The goal is the pressure that brings the lattice parameter a of AlB3N4 (Imm2) to 2.629 Å, within 0.001 Å. We calculate with PET-OMat-S+D3(BJ) in UPET 0.3.1. Runs exist only at the following settings: 0, 1.5, 3 and 4.5 GPa.

At 3 GPa, the first calculation yields 2.624 Å.

Because the value is too low and pressure usually shortens the lattice parameters, the search chooses 0 GPa next. That run returns 2.636 Å.

The last two runs, joined by a straight line, point to about 1.8 GPa. The closest available setting, 1.5 GPa, gives 2.629 Å.

The result is close enough to the target, and no further run is needed.

The table below lists every run described above, in the order we made them.

| pressure (GPa) | a (Å) |
|---|---|
| 3 | 2.624 |
| 0 | 2.636 |
| 1.5 | 2.629 |